### The strain along [0001] under uniaxial stress at which ZrZnP (P-62m) reaches the wanted volume per atom

To find the strain along [0001] under uniaxial stress at which ZrZnP (P-62m) has a volume per atom of 16.16 Å³ (within 0.01 Å³), I did a series of PBE runs with GPAW. Bear in mind that the only settings available for runs are -1.2, 0, +1.2 and +2.4 %.

At 0 %, the starting point, the result was 16.19 Å³.

So far the value had come out too high. As stretching a crystal usually gives it more volume, the sensible next step was -1.2 %, and that run gave 16.14 Å³.

So the search ends without a match. The target, 16.16 Å³, falls between the results for the neighbouring settings -1.2 % and 0 %, and neither is within the tolerance. The closest result is 16.14 Å³, for -1.2 %. On a straight line between the two, the target would be met at about -0.7 %.